The aim was to find the biaxial strain in the (0001) plane at which the minimum optical phonon frequency of Se (P3_121) reached 103.9 cm⁻¹ within 0.5 cm⁻¹. This was determined from r2SCAN+D3(BJ) calculations in the unnamed code. The grid of settings comprised 0, +1, +2 and +3 % only.

A first calculation was made at 0 % and gave 106.5 cm⁻¹. A value that was too high came from the first run, which used an extreme setting. The remaining settings all lay on one side, so +2 % was taken next, with a result of 100.5 cm⁻¹. According to a linear estimate based on the last two runs, the target lay at about +0.9 %. The next run was therefore made at +1 %, giving 103.6 cm⁻¹. This was within the tolerance, and the search ended.